The question in this section is which of 9 crystals of space group C2 that contain oxygen has a minimum optical phonon frequency of 80.0 cm⁻¹, to within 2.0 cm⁻¹. The minimum optical phonon frequency was calculated one candidate at a time with r2SCAN in the unnamed code. The following table shows the bulk modulus of each candidate, which was obtained in earlier calculations.

```
candidate  bulk modulus (GPa)
ScAlSi2O7              181.78
ScInSi2O7              171.37
Sn2CO6                  30.76
LaYTa2O8               150.25
LuYTa2O8               169.03
Si3CO8                  38.48
ScGaSi2O7              179.06
Sn3CO8                 127.69
Ge2CO6                  81.33
```

For crystals of space group C2 that contain oxygen, earlier results suggest that a higher bulk modulus usually goes with a higher minimum optical phonon frequency. This trend helped to decide which candidate to try next.

1. First, ScInSi2O7 was calculated, and the result is 135.5 cm⁻¹.
2. Since the result is too high, I moved to Si3CO8, whose bulk modulus is lower at 38.48 GPa, and this gives 84.1 cm⁻¹.
3. The value is above the target, so the next candidate has a lower bulk modulus. This is Sn2CO6 (30.76 GPa), which gives 80.8 cm⁻¹.

Since this is within the tolerance, the search ended here with the crystal that was being looked for, having needed three runs.